The band gap of LaAlO3 (Imma) as a function of biaxial strain in the (001) plane

The aim was to find the biaxial strain in the (001) plane at which LaAlO3 (Imma) has a band gap of 3.448 eV, to within 0.010 eV, using LDA calculations in CP2K 2026.2. Each structure was first relaxed with PBEsol, and these calculations started from the result. The available runs are restricted to -3, -2, -1 and 0 %, and intermediate settings were not computed.

A first calculation at -1 % yields 3.555 eV. This is too high, and since one run does not show which way to go, we made a second run at -2 %, which gives 3.446 eV. This lies within the tolerance around the target of 3.448 eV, so the search ends after two runs.